## The share of Sn replaced by Ge at which SiSn (zinc blende) reaches a target bulk modulus

This section searches for the share of Sn replaced by Ge that brings the bulk modulus of SiSn (zinc blende) to 84.8 GPa, within 1.0 GPa. All runs use r2SCAN in VASP. The calculations are possible at 0, 25, 50, 75 and 100 % and at no other setting.

The first run, at 50 %, gives 72.1 GPa. The result falls short of the target. To find the direction, we need a second run, and at 100 % it gives 84.9 GPa. The result falls within the tolerance, so no further run is needed.